Calculations with PBEsol (GPAW) are used to find the strain along [1-100] under uniaxial stress that brings the Fermi velocity of IrSn (NiAs type) to 7.26 ×10⁵ m/s, within 0.04 ×10⁵ m/s. The calculations used structures relaxed at the PBE level. Calculations are available only at the following settings: 0, +1.5, +3 and +4.5 %.

The first run, at 0 %, gives 7.49 ×10⁵ m/s. With the first result, obtained at the end of the range, exceeding the target, the remaining candidates all lie on one side. +3 % follows and yields 7.06 ×10⁵ m/s. A straight line through the last two runs reaches the target at about +1.6 %. The nearest available setting, +1.5 %, gives 7.28 ×10⁵ m/s. The target of 7.26 ×10⁵ m/s is thus reached within tolerance after three runs.